### Search for a target band gap among crystals that contain caesium

Target: a band gap of 2.44 eV (tolerance 0.30 eV) among 13 crystals that contain caesium. I run optB88-vdW in VASP on one candidate after another. Before these calculations I had relaxed all crystal structures with PBEsol. The mean atomic mass is already known for every candidate:

| candidate | mean atomic mass (u) |
|---|---|
| CsRbZrF6 (P3m1) | 47 |
| Cs2PbI3Cl3 (R3m) | 107 |
| Cs4V2S5 (Cm) | 72 |
| CsRbSnF6 (P3m1) | 50 |
| CsRbTiF6 (P3m1) | 42 |
| Cs4AuRhC4 (P-3m1) | 88 |
| CsK3Se5S (P1) | 68 |
| CsNaSeO4 (P-3m1) | 43 |
| Cs2TeCl6 (Fm-3m) | 67 |
| CsRbHfF6 (P3m1) | 57 |
| CsLiTe (P4/nmm) | 89 |
| Cs4AgRhC4 (P-3m1) | 79 |
| Cs2CuBiCl6 (Fm-3m) | 75 |

In earlier results for crystals that contain caesium, mean atomic masses and band gaps mostly move in opposite directions, a higher mean atomic mass with a smaller band gap. That guides which candidate I try.

1. I begin with CsRbZrF6 and get 7.08 eV.
2. Too high, so next a crystal with a higher mean atomic mass: Cs4AgRhC4, at 79 u. It gives 0.89 eV.
3. A straight line through the last two results puts the target at a mean atomic mass of about 71 u. Of the candidates left, Cs4V2S5 is nearest (72 u), and it gives 0.00 eV.
4. For Cs4V2S5 the value went the wrong way despite its mean atomic mass, so the rule of thumb does not hold every time. The search continues. Since the value is too low, I pick CsRbHfF6, whose mean atomic mass is lower at 57 u. Result: 7.42 eV.
5. Linear estimate: a mean atomic mass of about 67 u. Among the remaining crystals Cs2TeCl6 comes closest at 67 u. It gives 2.62 eV.

This crystal meets the target of 2.44 eV, and the search is over.